Which of 11 crystals that contain barium has a bulk modulus of 85.19 GPa, within 5.00 GPa? We calculate the bulk modulus one candidate at a time with PBE in Quantum ESPRESSO. Below is the formation energy of each candidate, as obtained in earlier calculations.

| candidate | formation energy (eV/atom) |
|---|---|
| Cs8BaPbBr12 (R-3) | −1.8487 |
| BaTiSO2 (Pm) | −2.5378 |
| BaSrLiReO6 (F-43m) | −2.3412 |
| BaTiO3 (R3m) | −3.1011 |
| Ba2TeO (R-3m) | −1.9379 |
| BaHg (CsCl type) | −0.5409 |
| Ba3CdO4 (Pm-3m) | −2.0202 |
| BaMoO3 (cubic perovskite) | −2.3800 |
| Ba2TaAlO6 (P4/mmm) | −2.9329 |
| Ba2ZrPbO6 (P4/mmm) | −2.4479 |
| Ba2TiPbO6 (P4mm) | −2.3776 |

Earlier results for crystals that contain barium show that those with a higher formation energy mostly have a lower bulk modulus. This guides the choice of candidates. The calculation for Cs8BaPbBr12, the first candidate, yields a bulk modulus of 9.67 GPa. To raise the value, the next candidate has a lower formation energy. This is Ba2TaAlO6 at −2.9329 eV/atom, giving 155.37 GPa. Linear estimate from the last two results: a formation energy of about −2.4107 eV/atom. The nearest remaining candidate, BaMoO3 at −2.3800 eV/atom, gives 177.98 GPa. The result for BaMoO3 moved away from the target, against the rule of thumb, so the formation energy is not all that counts. The search continues. Since the value is above the target, we turn to Ba3CdO4, with a higher formation energy of −2.0202 eV/atom. It returns 68.49 GPa. Since the value is below the target, we turn to BaSrLiReO6, with a lower formation energy of −2.3412 eV/atom. It returns 88.60 GPa. The result is close enough to 85.19 GPa, and this crystal completes the search.